Using UPET with PET-OMAD-S, we search for the share of P replaced by As at which SiP (single layer) has a lattice parameter a of 3.654 Å, to within 0.008 Å. Runs can be done at 0, 33.3, 66.7, 83.3 and 100 %, but not at any setting in between or beyond.

We start at 33.3 % and get 3.553 Å. We are below the target, and with only one run we cannot say which way to go. Trying 66.7 % gives 3.607 Å. A linear estimate from the last two runs points to about 96 %. We use 100 %, the nearest setting we can run, and obtain 3.658 Å. That falls close enough to 3.654 Å, and the search is done.